# Which biaxial strain in the (010) plane gives Zn2Al3InO8 (Cm) the wanted minimum direct gap

At what biaxial strain in the (010) plane does the minimum direct gap of Zn2Al3InO8 (Cm) come to 2.877 eV within 0.010 eV? I determined this with r2SCAN calculations in the unnamed code. I used structures relaxed with PBE as input for these calculations. The available runs cover -4.5, -3, -1.5 and 0 % and nothing in between.

At 0 % the result is 2.639 eV. My first run used a setting at one end of the available range, and the value came out too low. That left only the settings on one side. I ran -3 % next, and it gave 2.796 eV. The linear estimate from the last two points is -4.5 %. I take -4.5 % as the nearest available setting. It gives 2.871 eV. This lies close enough to the target of 2.877 eV, and I stopped after three runs.